# Search for the biaxial strain in the (0001) plane that gives CaMgC2O6 (R-3) a target volume per atom

The question is at which biaxial strain in the (0001) plane the volume per atom of CaMgC2O6 (R-3) reaches 10.534 Å³, within 0.010 Å³. Calculations with PBEsol in VASP 6.6.1 answer it. The set of accessible settings is limited to -3, -2, -1 and 0 %.

The first run is made at 0 %. It gives 10.624 Å³. Status: the value is too high. Known relation: stretching a crystal usually gives it more volume. Next setting: -2 %. Result: 10.440 Å³.

Drawing a straight line through the last two runs puts the target at about -1.0 %. The run is made at -1 %, as close as possible. It gives 10.531 Å³. This value is within the tolerance around the target of 10.534 Å³. The search is complete after three runs.